The question is at which biaxial strain in the (001) plane the band gap of NaBr (rock salt) reaches 4.07 eV, within 0.01 eV, and PW91 calculations in VASP are used to find it. Only 0, +1.5, +3 and +4.5 % are available as settings for the runs.

At +1.5 %, the first result is 4.03 eV. That is too low, and since a single run does not show which way to go, a second run was made at +4.5 %, giving 3.91 eV. A linear estimate from the last two results points to roughly +0.5 %. Running at 0 %, the nearest setting to that, gives 4.10 eV. The search ends without a match. Between 0 % and +1.5 %, two adjacent settings, the result passes through 4.07 eV, but neither falls within the tolerance. The nearer of the two is 0 %, giving 4.10 eV, and a linear estimate places the target near +0.6 %.

Here is the full list of runs, in the same order as I went through them above.

```
strain (%)	band gap (eV)
1.5	4.03
4.5	3.91
0	4.10
```